Among 14 films that contain arsenic, we look for one with an ionisation energy within 0.030 eV of 5.367 eV. Calculations with PBEsol+D3 in GPAW are run for one candidate at a time. The structures used here come from an earlier relaxation with PBEsol. The band gap of the candidates, from earlier calculations, is as follows.

| candidate | crystal structure | film | band gap (eV) |
|---|---|---|---|
| AlGaAsP(010) | Pmc2_1 | 6.8 Å | 1.15 |
| In3SbAsP(010) | Cm | 8.7 Å | 0.97 |
| AlAs(10-10) | – | 14 Å, As at the surface | 1.40 |
| Ga3SbAsP(11-20) | P3m1 | 4.1 Å | 1.53 |
| Ga3AsP2(11-20) | P3m1 | 3.9 Å | 1.71 |
| Al4As3P(10-10) | – | 14 Å, P at the surface | 1.51 |
| In2BAs3(11-20) | P3m1 | 4.0 Å | 1.43 |
| Al2InAsP2(11-20) | P3m1 | 10.0 Å | 0.92 |
| Ga5As3P2(010) | Cm | 7.9 Å | 1.00 |
| AlGaAsN(11-20) | P3m1 | 5.3 Å | 0.49 |
| BAs(110) | zinc blende | 8.5 Å | 0.45 |
| AlGaInAs3(11-20) | P3m1 | 4.1 Å | 1.66 |
| Al4SbAs3(10-10) | – | 14 Å, Sb at the surface | 0.65 |
| Al2BAs2P(010) | – | 11 Å, P at the surface | 0.58 |

The choice is guided by earlier results for films that contain arsenic, in which a larger band gap mostly comes with a higher ionisation energy.

First, Al4As3P(10-10) is calculated. The result is 5.502 eV. The value exceeds the target, which points to a crystal with a smaller band gap. AlAs(10-10) has 1.40 eV, and its calculation gives 5.365 eV. This crystal meets the target of 5.367 eV within the tolerance, so it is the one we wanted.